Out of 13 crystals of space group R3, I want one whose elastic constant C33 comes to 180 GPa within 10 GPa. The calculations use PET-MAD-S 1.6+D3(BJ) in UPET, and I do them for one candidate at a time.

Earlier calculations give the volume per atom for each candidate, as follows.

| candidate | volume per atom (Å³) |
|---|---|
| Ru4SiGe3 | 13.845 |
| ZrHfTiS6 | 21.295 |
| NaLiHfMoO6 | 11.390 |
| Sn3Se4S2 | 24.979 |
| Hf3Si3N8 | 11.433 |
| NaLiZrMoO6 | 11.521 |
| Hg3SeS2 | 26.857 |
| TiPbCl6 | 27.584 |
| InSbI6 | 39.818 |
| Al2Ga3InP6 | 20.904 |
| ScSbI6 | 39.443 |
| BiSbI6 | 41.550 |
| NaLiTiMoO6 | 10.700 |

Earlier results for crystals of space group R3 show that those with a larger volume per atom mostly have a lower elastic constant C33. This relation guides the choice among the candidates.

1. First run: Ru4SiGe3, giving 293 GPa.
2. That is too high, so the next candidate should have a larger volume per atom. I chose Sn3Se4S2, whose volume per atom is 24.979 Å³. It gives 36 GPa.
3. A straight line through the last two points gives a target volume per atom of roughly 18.740 Å³. Among those left, Al2Ga3InP6 is closest at 20.904 Å³, and its result is 175 GPa.

I stopped after three runs, since Al2Ga3InP6 gives 175 GPa and so meets the target.